Using LDA in GPAW, we look for the pressure at which GaSb (zinc blende) has a minimum direct gap of 0.60 eV, give or take 0.02 eV. Calculations are only available at the following settings: 1, 2, 3 and 4 GPa.

We start at 1 GPa, which gives 0.26 eV. A first run at the outermost setting gave a value that was too low. The only way to go from there is toward the other end, so we tried 3 GPa next and got 0.49 eV. Drawing a straight line through the last two results puts the target at about 4.0 GPa. We run at 4 GPa, the closest setting available, and get 0.60 eV. That is inside the tolerance for a target of 0.60 eV, so we stop after three runs.